# Search for a target electronic permittivity among crystals that contain bromine

Calculations with r2SCAN in the unnamed code, carried out for one candidate at a time, are used to find which of 11 crystals that contain bromine has an electronic permittivity of 6.86 within 0.20. Earlier calculations give the band gap of each candidate, as listed in the following table.

```
candidate   structure  band gap (eV)
Bi4IBr3O4          Pm           2.58
Ag3Br2Cl        P-3m1           1.31
CsBa2AsBr2      P-6m2           1.36
Mg2BrCl3        P-6m2           3.58
CdSbS2Br         C2/m           1.86
CsCdBr3      P6_3/mmc           3.59
AcBrO          P4/nmm           4.73
CsBr        CsCl type           5.19
CsRbPb2Br6     Pmn2_1           3.25
K4BrCl3          R-3m           5.23
CsMgBr3      P6_3/mmc           4.94
```

Earlier calculations on crystals that contain bromine indicate that band gap and electronic permittivity mostly move in opposite directions: a larger band gap usually accompanies a lower electronic permittivity. The candidates are chosen accordingly.

The first candidate is AcBrO, with an electronic permittivity of 4.06. The value lies below the target. The search therefore moves to CdSbS2Br, with a smaller band gap of 1.86 eV, and obtains 7.25. A straight line through the last two results places the target at a band gap of about 2.21 eV. Of the remaining candidates, Bi4IBr3O4 comes closest (2.58 eV) and gives 6.02. The search ended without a match. The results so far and the rule that guided the search place the wanted crystal at a band gap between 1.86 eV and 2.58 eV, but none of the untried candidates lies in that range. The closest result was that of CdSbS2Br, at 7.25.